The question is which of 8 crystals of space group I4mm has a formation energy of −2.7066 eV/atom, within 0.1000 eV/atom. The formation energy is calculated with vdW-DF in SIESTA 5.4.2, one candidate after the other. Earlier calculations give the volume per atom of every candidate. The values are listed below.

```json
[
  {"candidate": "TiWO5", "volume per atom (Å³)": 17.988},
  {"candidate": "Ir5Sn7", "volume per atom (Å³)": 21.808},
  {"candidate": "VWO5", "volume per atom (Å³)": 17.135},
  {"candidate": "HfWO5", "volume per atom (Å³)": 19.890},
  {"candidate": "Ti2NiCu3W2", "volume per atom (Å³)": 14.549},
  {"candidate": "Ti2CoCu3W2", "volume per atom (Å³)": 14.485},
  {"candidate": "Ti2Cu3IrW2", "volume per atom (Å³)": 15.109},
  {"candidate": "Ti2Cu3RuW2", "volume per atom (Å³)": 15.057}
]
```

The choice follows a trend seen in earlier results for crystals of space group I4mm. When the volume per atom is larger, the formation energy is mostly lower. Candidate 1 is VWO5, with a result of −2.2779 eV/atom. Too high. We pick a candidate with a larger volume per atom, TiWO5 (17.988 Å³). The result is −2.5831 eV/atom. Above the target, so we move to a larger volume per atom. HfWO5 has 19.890 Å³ and gives −2.7717 eV/atom. This crystal is the match. The search took three runs.